## Which of the zinc-doped crystals that contain nitrogen has the wanted substitution energy

We look for a crystal among 17 zinc-doped crystals that contain nitrogen whose substitution energy is 6.476 eV, to within 0.200 eV. Candidates are calculated one by one with PBEsol in the unnamed code. Earlier calculations provide the change in volume per atom for all candidates. They are collected here.

<table>
<tr><th>candidate</th><th>crystal structure</th><th>defect</th><th>change in volume (%)</th></tr>
<tr><td>NbN</td><td>NiAs type</td><td>Zn-doped, cell of 36 atoms</td><td>-0.171</td></tr>
<tr><td>GaAlN2</td><td>Cm</td><td>Zn-doped, cell of 36 atoms</td><td>0.218</td></tr>
<tr><td>YSc2InN4</td><td>I-4m2</td><td>Zn-doped, −0.75% biaxial strain in the (001) plane, cell of 40 atoms</td><td>-0.217</td></tr>
<tr><td>Sc3Ga2InN6</td><td>Cm</td><td>Zn-doped, cell of 24 atoms</td><td>0.491</td></tr>
<tr><td>Ga6P5N</td><td>Cm</td><td>Zn-doped, cell of 36 atoms</td><td>-0.327</td></tr>
<tr><td>AlIn3N4</td><td>Pm</td><td>Zn-doped, cell of 32 atoms</td><td>0.823</td></tr>
<tr><td>CdCN2</td><td>R-3m</td><td>Zn-doped, cell of 32 atoms</td><td>-2.557</td></tr>
<tr><td>Si3N4</td><td>P31c</td><td>Zn-doped, cell of 28 atoms</td><td>2.465</td></tr>
<tr><td>AgBC4N4</td><td>P-43m</td><td>Zn-doped, cell of 40 atoms</td><td>5.022</td></tr>
<tr><td>AlGa3In2N6</td><td>P3m1</td><td>Zn-doped, cell of 48 atoms</td><td>-1.396</td></tr>
<tr><td>Al2Ga4P5N</td><td>C2</td><td>Zn-doped, cell of 36 atoms</td><td>-0.135</td></tr>
<tr><td>AlBN2</td><td>Pmc2_1</td><td>Zn-doped, cell of 64 atoms</td><td>2.018</td></tr>
<tr><td>Ge3N4</td><td>P6_3/m</td><td>Zn-doped, cell of 42 atoms</td><td>1.055</td></tr>
<tr><td>Al3GaP2N2</td><td>P3m1</td><td>Zn-doped, cell of 32 atoms</td><td>-0.863</td></tr>
<tr><td>AlGaIn2N4</td><td>P2_1</td><td>Zn-doped, cell of 32 atoms</td><td>0.277</td></tr>
<tr><td>MoN</td><td>P6_3mc</td><td>Zn-doped, cell of 48 atoms</td><td>-0.060</td></tr>
<tr><td>WN</td><td>WC type</td><td>Zn-doped, cell of 36 atoms</td><td>-0.135</td></tr>
</table>

In earlier results for zinc-doped crystals that contain nitrogen, the substitution energy was mostly higher when the change in volume per atom was larger. The next candidate is chosen with this in mind.

1. We start with Zn-doped NbN. Its substitution energy is 3.411 eV.
2. Too low. Moving to a larger change in volume per atom, the search takes Zn-doped Si3N4, at 2.465 %, which returns 6.448 eV.

This crystal is the one the search was for. It took two runs to find it.